# Finding the pressure at which Ge2SeS (R-3m) attains a chosen lattice parameter c

I sought the pressure at which the lattice parameter c of Ge2SeS (R-3m) reaches 18.7056 Å within 0.0300 Å, using PBE calculations in GPAW. Calculations can be carried out only at the following settings: 0, 2, 4 and 6 GPa.

The first run, at 6 GPa, gave 18.6303 Å. Given that pressure usually shortens the lattice parameters, and that the value so far was too low, the appropriate next setting was 4 GPa. At this setting I found 18.8004 Å. No available setting reached the target. The neighbouring settings 4 GPa and 6 GPa gave results on either side of 18.7056 Å, but neither fell within the tolerance. The closer of the two was 6 GPa, with 18.6303 Å, and a linear interpolation between them places the target at about 5.1 GPa.